Dependence of the band gap of ZnWO4 (single layer) on biaxial strain in its plane

The biaxial strain in its plane at which the band gap of ZnWO4 (single layer) reaches 3.33 eV, within 0.01 eV, is determined from LDA calculations performed with GPAW 26.7.0. The crystal structures were not relaxed in these calculations but taken from a prior relaxation with PBEsol. Only the settings -1, 0, +1 and +2 % were accessible to the calculations.

The search is started at 0 %, where 3.44 eV is obtained. The result is too high. Since a single run does not indicate which direction to take, a further calculation at -1 % is made, yielding 3.51 eV. Linear estimation based on the last two runs gives a setting of about +1.6 %. The run at +2 %, the closest available, results in 3.33 eV. The tolerance is therefore satisfied, and the search was completed after three runs.